Finding a target shear modulus among crystals that contain gallium

We look for a crystal with a shear modulus of 50.30 GPa, allowing 1.00 GPa, among 8 crystals that contain gallium. One candidate at a time is calculated with WC in GPAW.

Values of the formation energy for all candidates, known from earlier calculations, are given here.

| candidate | structure | formation energy (eV/atom) |
|---|---|---|
| GaBP2 | P-4m2 | -0.1836 |
| GaB3P4 | P-43m | -0.2023 |
| Ga5As4P | I-4 | -0.3231 |
| Ga4As3P | Amm2 | -0.3214 |
| LaAlGa | P-6m2 | -0.5876 |
| AlGaTeSeS | Cc | -0.6422 |
| AlGaB2As4 | P-42m | -0.0014 |
| GaP | wurtzite | -0.3785 |

For crystals that contain gallium, previous results suggest a simple guide: where the formation energy is higher, the shear modulus is mostly higher as well. The candidates are picked with this in mind.

First calculated is GaB3P4, and the result is 108.06 GPa. Since the result lies above the target, we turn to a crystal with a lower formation energy. This is AlGaTeSeS, at -0.6422 eV/atom, and it gives 18.03 GPa. The value is too low. A higher formation energy should help, so GaP (-0.3785 eV/atom) is next. Its result is 49.59 GPa. This crystal meets the target of 50.30 GPa, and the search stops after three runs.